This section looks for the pressure that brings the band gap of Ba3Ti2SnO9 (P4/mmm) to 1.74 eV within 0.01 eV. Each run is a PBEsol calculation in VASP. Before running these calculations, we relaxed all structures with PBE. The settings we are able to run are 0, 4, 8 and 16 GPa, and no others.

Starting at 0 GPa, we obtain 1.70 eV. The first run used the setting at one end of the range, and its result was too low. That leaves only the settings on one side, so the next run uses 8 GPa, which gives 1.79 eV.

Fitting a straight line to the last two points gives about 3.6 GPa. The closest setting we can use is 4 GPa, with a result of 1.75 eV. That falls within the tolerance, so the search is finished.